The aim is to find, among 13 films that contain strontium, one with an ionisation energy of 3.565 eV ± 0.100 eV. Candidates are calculated one by one with PBE in GPAW.

The band gap of each candidate is known from earlier calculations:

| candidate | crystal structure | film | band gap (eV) |
|---|---|---|---|
| SrAgSeF(100) | P4/nmm | 10.5 Å | 0.7 |
| SrTiO3(100) | I4/mcm | 8.3 Å | 2.4 |
| BaSrZrHfO6(100) | I-4 | 11.7 Å | 3.6 |
| BaSrH4(101) | P4/mmm | 14.1 Å | 1.3 |
| SrMoO4(001) | I4_1/a | 12.2 Å | 3.6 |
| SrMg2Bi2(11-20) | P-3m1 | 7.3 Å | 0.5 |
| SrPbTe2(11-20) | R-3m | 9.4 Å | 1.6 |
| SrSnSe2(11-20) | R-3m | 4.4 Å | 2.1 |
| SrS(110) | rock salt | 4.2 Å | 2.7 |
| SrCaTeS(11-20) | R3m | 11.0 Å | 1.7 |
| Sr2CuO3(010) | Immm | 8.0 Å | 0.6 |
| Sr3Ca6BiAs2P3(110) | – | 9 Å, As at the surface | 0.2 |
| SrLaI4(001) | C2/c | 12.4 Å | 0.2 |

For films that contain strontium, a larger band gap mostly goes with a higher ionisation energy. The choice of candidate follows this.

The first candidate is SrAgSeF(100). Its ionisation energy comes out at 3.780 eV. To bring the value down, a crystal with a smaller band gap is chosen. This is Sr2CuO3(010) (0.6 eV), which gives 3.596 eV. This crystal matches the target. No further candidates are needed.